The aim is a volume per atom of 11.12 Å³ for HfGeO4 (Cmmm), within 0.01 Å³, and the setting to vary is the strain along [010] under uniaxial stress. Each run is a MACE-MPA-0 calculation in MACE. The runs I have available cover -0.75, 0, +0.75 and +1.5 % and nothing in between.

To start, I take 0 % and get 11.20 Å³.

So far the result is too high, and I know that stretching a crystal usually gives it more volume. That points me to -0.75 %. It gives 11.12 Å³. This is near enough to 11.12 Å³, and the search is finished.